Which of 10 lead vacancies has a defect formation energy of 2.2 eV, within 0.2 eV? We calculate the defect formation energy one candidate at a time with PBE in Quantum ESPRESSO. For each candidate, we already know the outward shift of the neighbours from previous calculations. The table collects these values.

| candidate | crystal structure | defect | mean outward shift of neighbours (Å) |
|---|---|---|---|
| BaCa2PbO | P4/mmm | Pb vacancy, cell of 29 atoms | 0.01 |
| Ta6InPb | Pm-3 | Pb vacancy, cell of 31 atoms | −0.15 |
| PbS | I4/mmm | Pb vacancy, +2.25% biaxial strain in the (001) plane, cell of 31 atoms | 0.11 |
| ZrHfPb2O6 | R3m | Pb vacancy (site 2 of 2), cell of 29 atoms | 0.16 |
| PbTe | rock salt | Pb vacancy, cell of 31 atoms | 0.03 |
| PbTiO3 | P4mm | Pb vacancy, +0.5% biaxial strain in the (001) plane, cell of 29 atoms | 0.10 |
| SiGe2Pb3 | P3m1 | Pb vacancy (next to 4 Ge), cell of 23 atoms | −0.91 |
| KPb2 | cubic Laves | Pb vacancy, cell of 23 atoms | 0.00 |
| ZrTiPb2O6 | P4mm | Pb vacancy (site 2 of 2), cell of 29 atoms | 0.07 |
| PbGeO3 | R3c | Pb vacancy, cell of 29 atoms | 0.04 |

Earlier results for lead vacancies suggest a rule of thumb. If the outward shift of the neighbours is larger, the defect formation energy is mostly higher as well, and this steers the search. First comes the Pb vacancy in KPb2, with a result of 0.5 eV. The result is too low. Next comes the Pb vacancy in ZrHfPb2O6, whose outward shift of the neighbours is larger at 0.16 Å, and it yields 4.6 eV. Fitting a straight line to the last two results gives about 0.07 Å for the outward shift of the neighbours. The closest candidate left is the Pb vacancy in ZrTiPb2O6 (0.07 Å), which yields 4.6 eV. We need a lower result, so we take the Pb vacancy in BaCa2PbO, with a smaller outward shift of the neighbours of 0.01 Å. The calculation gives 2.3 eV. The search therefore ends with this crystal as the one we are looking for.